Calculations with PBE in VASP were made, one candidate at a time, to find which of 14 crystals that contain selenium reached a density of 3.9 g/cm³, within 0.2 g/cm³.

The table below gives the mean atomic mass of every candidate, which was known beforehand.

| candidate | structure | mean atomic mass (u) |
|---|---|---|
| Sc2As3Se3 | Pmmm | 68.9 |
| ZnSe | P4_12_12 | 72.2 |
| Ge2Sb2Se | Amm2 | 93.6 |
| Be2CdSe | P-6m2 | 52.4 |
| AlSe3 | I4/mmm | 66.0 |
| PtSe2 | I4/mmm | 117.7 |
| Al2BSe | P-3m1 | 35.9 |
| ScTiSe3 | Cmmm | 65.9 |
| ZnBe2Se3 | Cm | 53.4 |
| TiPdSe4 | I422 | 78.4 |
| GeSe | R3m | 75.8 |
| BSe3 | Cu3Au type | 61.9 |
| In2Ni3Se2 | R-3m | 80.5 |
| Pd2PtSe6 | P-31m | 98.0 |

Among crystals that contain selenium, earlier results had shown that a higher mean atomic mass was mostly accompanied by a higher density. I used this to choose the next candidate.

1. The calculation for ZnSe, the first candidate, gave 5.1 g/cm³.
2. The value exceeded the target, and ZnBe2Se3, whose mean atomic mass of 53.4 u was lower, was calculated next. It gave 4.6 g/cm³.
3. This was too high, so a crystal with a lower mean atomic mass was tried next: Be2CdSe, with a mean atomic mass of 52.4 u. It gave 4.6 g/cm³.
4. The result was too high. A candidate with a lower mean atomic mass was therefore chosen, Al2BSe at 35.9 u, and it gave 3.9 g/cm³.

With this result the crystal being looked for had been found, after four runs.